For Co2Ni2Si3Ge (Pm), find the biaxial strain in the (001) plane that gives a mean nearest-neighbour distance of 2.3097 Å, to within 0.0020 Å. You compute each setting with PBE in VASP 6.6.1. Only the settings -3, -1.5, 0, +1.5 and +3 % are available for runs.

You start at 0 % and obtain 2.2883 Å. The current value is too low. From physics we know that stretching a crystal usually moves its atoms apart, so +1.5 % is the sensible next choice. It yields 2.2984 Å. Drawing a straight line through the last two results puts the target near +3.2 %. The run at +3 %, the nearest setting, gives 2.3084 Å. The value is within the tolerance, and the search ends after three runs.